### Which of the crystals that contain zinc meets a target effective electron mass

To find an effective electron mass of 0.224 mₑ, within 0.009 mₑ, among 10 crystals that contain zinc, we evaluate the candidates one at a time with RPBE in SIESTA 5.4.2. The crystal structures rest on a relaxation with PBE, carried out before the present calculations. For each candidate, earlier calculations already provide the minimum direct gap. The following table summarises these values.

| candidate | structure | minimum direct gap (eV) |
|---|---|---|
| MgZn6O7 | Cm | 1.249 |
| Mg2ZnHgTe4 | R3m | 0.900 |
| Mg2Zn2HgTe5 | R3m | 0.889 |
| InGaZnO4 | R3m | 1.333 |
| MgZnSiGeO6 | R3 | 3.600 |
| MgZn4Te5 | R3m | 1.501 |
| Mg2ZnCdS4 | P3m1 | 2.219 |
| Mg5ZnO6 | P2/m | 3.748 |
| Zn2GeSnO6 | R3 | 1.895 |
| K2Zn3P2Br2 | Ima2 | 2.554 |

Among crystals that contain zinc, a larger minimum direct gap mostly goes with a larger effective electron mass, as earlier results show. The search uses this to pick candidates. The first candidate is Mg2Zn2HgTe5, and its effective electron mass is 0.091 mₑ. Too low, so we pick a crystal with a larger minimum direct gap. The choice is K2Zn3P2Br2, at 2.554 eV, which gives 0.292 mₑ. A linear estimate calls for a minimum direct gap of about 1.991 eV. The nearest candidate still untried is Zn2GeSnO6, at 1.895 eV, and its result is 0.200 mₑ. A straight line through the last two results puts the target at a minimum direct gap of about 2.067 eV. Of the candidates left, Mg2ZnCdS4 comes nearest with 2.219 eV, and it gives 0.212 mₑ. No untried candidate has a minimum direct gap between 2.219 eV and 2.554 eV, the range in which the results so far and the guiding rule place the wanted crystal. The search therefore ends here, after four runs. It comes closest to the target of 0.224 mₑ with Mg2ZnCdS4, at 0.212 mₑ.